In this protocol the maximum zone-centre phonon frequency without LO shift of 10 crystals that contain titanium is calculated one crystal after the other with PET-OMAD-S in UPET 0.3.1 until one of them reaches 286 cm⁻¹ within 10 cm⁻¹.

Values of the bulk modulus from earlier calculations are available for all candidates and are listed below.

| candidate | structure | bulk modulus (GPa) |
|---|---|---|
| HfTiTa2Si8 | Pm | 148.1 |
| TiAg | P4/nmm | 111.2 |
| Hf3Ti5N8 | Pmmm | 260.5 |
| TiSi | Pnma | 145.0 |
| TiVMoN3 | P3m1 | 299.2 |
| TiTa4WC6 | P3m1 | 299.6 |
| TiAl2W5 | P-4m2 | 220.5 |
| Ti2Al5W | Pmm2 | 122.8 |
| TiNiSi | half-Heusler | 154.2 |
| TiTaAlW | F-43m | 167.0 |

Since earlier results for crystals that contain titanium show a higher maximum zone-centre phonon frequency without LO shift mostly accompanying a higher bulk modulus, this relation serves as a guide in the search.

We begin with Ti2Al5W, and the calculation gives 369 cm⁻¹. This is too high, so the next candidate should have a lower bulk modulus. We choose TiAg, whose bulk modulus is 111.2 GPa, and obtain 287 cm⁻¹. This lies within the tolerance around the target of 286 cm⁻¹, so this crystal is the one sought, found after two runs.